The aim is a lattice parameter b of 5.4783 Å for BaCaTi2O6 (Pm), within 0.0060 Å, by changing the pressure. Each setting was calculated with PBEsol, using GPAW 26.7.0. One thing to be aware of is that the setting cannot be varied freely. Runs are possible at 0, 4, 8 and 12 GPa and at no other values.

I started at 0 GPa, which gives 5.5644 Å.

The current result is too high, and pressure usually shortens the lattice parameters. Putting those two together, the next setting to try was 8 GPa. It gave 5.4781 Å. Since this is within the tolerance, the search is finished, with two runs in total.